# Setting the biaxial strain in the (001) plane to hit a target minimum direct gap for Si5Ge (I-4m2)

The minimum direct gap of Si5Ge (I-4m2) should come to 0.678 eV, within 0.004 eV. I searched for the biaxial strain in the (001) plane that does this, using PBE in GPAW 26.7.0. We can only run it at -2.25, -1.5, -0.75 and 0 %.

The starting point was -0.75 %, which gave 0.649 eV. That is too low. One run doesn't tell which way to go, so I ran a second one at -1.5 %. It gave 0.679 eV. This lies within the tolerance of the target. The search took two runs.